Among 8 films with (10-10) faces, we seek an ionisation energy of 5.30 eV, allowing a deviation of 0.04 eV. Calculations with rSCAN in GPAW proceed one candidate at a time. The geometries rest on PBEsol, with which we relax each crystal before the calculations reported here.

Earlier calculations give the band gap of each candidate, as the following table lists.

<table>
<tr><th>candidate</th><th>crystal structure</th><th>film</th><th>band gap (eV)</th></tr>
<tr><td>GaAs(10-10)</td><td>wurtzite</td><td>6.9 Å</td><td>1.388</td></tr>
<tr><td>Sc2GaInO6(10-10)</td><td>P-3m1</td><td>11.7 Å</td><td>2.480</td></tr>
<tr><td>BP(10-10)</td><td>wurtzite</td><td>13.8 Å</td><td>0.627</td></tr>
<tr><td>LiGaS2(10-10)</td><td>P-3m1</td><td>18.3 Å</td><td>1.703</td></tr>
<tr><td>Ge(10-10)</td><td>P6_3/mmc</td><td>10.4 Å, H-capped</td><td>0.932</td></tr>
<tr><td>GaInCu2O4(10-10)</td><td>P-3m1</td><td>8.2 Å</td><td>0.584</td></tr>
<tr><td>GaP(10-10)</td><td>–</td><td>10 Å, P at the surface</td><td>1.668</td></tr>
<tr><td>AlP(10-10)</td><td>wurtzite</td><td>16.7 Å</td><td>2.132</td></tr>
</table>

Earlier calculations on films with (10-10) faces reveal a trend: the crystals with a larger band gap mostly show a higher ionisation energy as well. The search follows this trend.

The search starts with BP(10-10). Its ionisation energy is 5.14 eV.

Since the result falls short of the target, the next candidate has a larger band gap. We take Ge(10-10) (0.932 eV) and find 4.51 eV.

Here Ge(10-10) departs from the expected trend and moves away from the target, so more than the band gap matters. The search continues. Since the result falls short of the target, the next candidate has a larger band gap. We take LiGaS2(10-10) (1.703 eV) and find 6.67 eV.

The last two results, joined by a straight line, point to a band gap of about 1.214 eV. Of the candidates left, GaAs(10-10) (1.388 eV) comes closest, and its calculation returns 5.27 eV.

With this crystal the search reaches its goal. It takes four runs in all.